**Searching crystals of three elements for a target shear modulus**

We search 11 crystals of three elements for a shear modulus of 25 GPa, with a tolerance of 3 GPa, calculating one candidate at a time with PET-OMat-S in UPET. The following table gives the mean nearest-neighbour distance for each candidate, as found in earlier calculations.

<table>
<tr><th>candidate</th><th>structure</th><th>mean nearest-neighbour distance (Å)</th></tr>
<tr><td>MgAlAg2</td><td>Heusler</td><td>2.8211</td></tr>
<tr><td>IrMoSi</td><td>half-Heusler</td><td>2.5353</td></tr>
<tr><td>Ir3Ru2Si10</td><td>I4/mmm</td><td>2.4630</td></tr>
<tr><td>Li3VO4</td><td>I-42m</td><td>1.8384</td></tr>
<tr><td>TaNb3P4</td><td>Cc</td><td>2.5428</td></tr>
<tr><td>Ga3AlN4</td><td>P-43m</td><td>1.9305</td></tr>
<tr><td>ScInN2</td><td>P4/nmm</td><td>2.2521</td></tr>
<tr><td>GaMo2C</td><td>R3m</td><td>2.2799</td></tr>
<tr><td>In3AsP2</td><td>Imm2</td><td>2.5955</td></tr>
<tr><td>Zr2CuPt</td><td>P4/mmm</td><td>2.8566</td></tr>
<tr><td>FeReS4</td><td>P2/m</td><td>2.2738</td></tr>
</table>

For crystals of three elements, previous calculations suggest that as the mean nearest-neighbour distance rises, the shear modulus tends to fall. We choose the next candidate on that basis. We start with Ga3AlN4. Its shear modulus is calculated to be 110 GPa. This is too high, so the next candidate should have a larger mean nearest-neighbour distance: In3AsP2, with 2.5955 Å. It gives 29 GPa. Since the value is too high, we try MgAlAg2, whose mean nearest-neighbour distance is larger at 2.8211 Å. The result is 26 GPa. This crystal meets the requirement, so no further candidates need to be checked.